# Finding a match for a given transverse speed of sound in crystals that contain phosphorus

Which of these 12 crystals that contain phosphorus has a transverse speed of sound of 2.887 km/s, within 0.080 km/s? We calculate the transverse speed of sound one candidate at a time, using PET-MAD-S 1.6 in UPET 0.3.1.

The table lists the volume per atom for each candidate, from earlier calculations.

| candidate | volume per atom (Å³) |
|---|---|
| Al6SbAs3P2 (Cm) | 23.14 |
| La4SbP3 (Pm-3m) | 29.33 |
| HfTiPC (P3m1) | 13.88 |
| GaIn3Sb3P (R3m) | 30.91 |
| Al4As3P (Cm) | 22.31 |
| GaIn3SbP3 (R3m) | 26.37 |
| OsBiP (Pmn2_1) | 19.33 |
| Al2In4Sb4PN (P-4m2) | 27.61 |
| AlIn5P6 (P3m1) | 24.82 |
| Al7AsP6 (Cm) | 20.84 |
| B4SbAsP2 (Pmm2) | 13.58 |
| Al4In2SbAs3P2 (Cm) | 24.80 |

In earlier results for crystals that contain phosphorus, volume per atom and transverse speed of sound mostly move in opposite directions. A larger volume per atom points to a lower transverse speed of sound. The next candidate is picked on that basis.

The first run is on Al6SbAs3P2. It gives 3.400 km/s. Too high, so we look for a larger volume per atom. GaIn3SbP3 has 26.37 Å³. It gives 2.482 km/s. A straight line through the last two results puts the target at a volume per atom of about 24.95 Å³. Of those left, AlIn5P6 comes nearest (24.82 Å³). It gives 2.725 km/s. Linear estimate from the last two results: volume per atom near 23.79 Å³. Closest remaining candidate: Al4In2SbAs3P2, at 24.80 Å³. Result: 2.851 km/s. The target was 2.887 km/s. This crystal meets it, so the search stops.